The aim here is to find the biaxial strain in the (001) plane at which the in-plane stress of SiGe (P2_1/m) reaches −1.67 GPa, within 0.40 GPa. Calculations with PBEsol in the unnamed code provide the answer. Runs are available at -2, -1, +1 and +2 % and at no other settings.

The search begins at −2 %, where the result is −3.86 GPa. It is known that more stretching needs more tensile stress. Since the value found so far is too low, the search shifts accordingly to −1 %, where the result is −1.89 GPa. This is within the tolerance of the target value, so no further runs are needed.